Which of 13 crystals that contain gallium has a bulk modulus of 119.26 GPa, give or take 5.00 GPa? To answer this, we calculate the bulk modulus of one candidate after another, using MACE-MPA-0 in MACE. The table below lists the mean nearest-neighbour distance of every candidate, taken from earlier calculations.

| candidate | structure | mean nearest-neighbour distance (Å) |
|---|---|---|
| AlGaPN | Pmm2 | 2.07 |
| Ga4CdCuO8 | F-43m | 2.03 |
| Nd2AlGaO6 | R-3 | 2.02 |
| GaInTeS | Pm | 2.54 |
| NaGa2Cd | Heusler | 3.04 |
| GaInCu2Pd2 | P-6m2 | 2.58 |
| ScAlGa4In2O12 | P1 | 1.93 |
| GaIn2Cu3O6 | C2/m | 1.93 |
| Mn2GaPt | Pmmm | 2.69 |
| Ga5SbAs4 | Cm | 2.50 |
| Ga2In2SbP3 | Cmm2 | 2.50 |
| GaBP2 | P-4m2 | 2.11 |
| Li3Ga2Ag3 | P-6m2 | 2.81 |

For crystals that contain gallium, earlier results suggest that a larger mean nearest-neighbour distance mostly goes with a lower bulk modulus. This trend helps us decide which candidate to try next.

We start with AlGaPN, whose bulk modulus comes out as 100.71 GPa. Since we are below the target, the next candidate should have a smaller mean nearest-neighbour distance. We choose GaIn2Cu3O6, whose mean nearest-neighbour distance is 1.93 Å, and get 122.18 GPa. With this result the search is over, because this crystal is the one being sought.